The task is to find, among 17 crystals of two elements, one with a density of 5.94 g/cm³ ± 0.20 g/cm³. Candidates are calculated one after another with r2SCAN+D4 in the unnamed plane-wave code. The table gives the known mean atomic mass of all candidates.

```
candidate,structure,mean atomic mass (u)
AlAs,zinc blende,51.0
ZnS,zinc blende,48.7
Sr2As,I4/mmm,83.4
LiF,rock salt,13.0
InS,C2/m,73.4
Bi2Te3,R3m,160.2
Sb2S3,Pnma,67.9
HgTe,P3_221,164.1
MgO,wurtzite,20.2
InSe,Pnnm,96.9
GaN,WC type,41.9
SiC,P6_3mc,20.0
HgO2,Pa-3,77.5
Ga2O3,Cmcm,37.5
InSe,R3m,96.9
CaF2,Pnnm,26.0
Sb2Te3,R-3m,125.3
```

Earlier results for crystals of two elements show that those with a higher mean atomic mass mostly have a higher density. This guides the choice of the next candidate.

Candidate 1 is Bi2Te3, giving 7.44 g/cm³.

Because the last result exceeds the target, Sb2Te3 is taken next for its lower mean atomic mass of 125.3 u. Its result is 6.29 g/cm³.

Since the value is too high, the next crystal should have a lower mean atomic mass. The choice is InSe (Pnnm), at 96.9 u, and it yields 6.01 g/cm³.

This crystal is the one that was looked for, so the search ends here.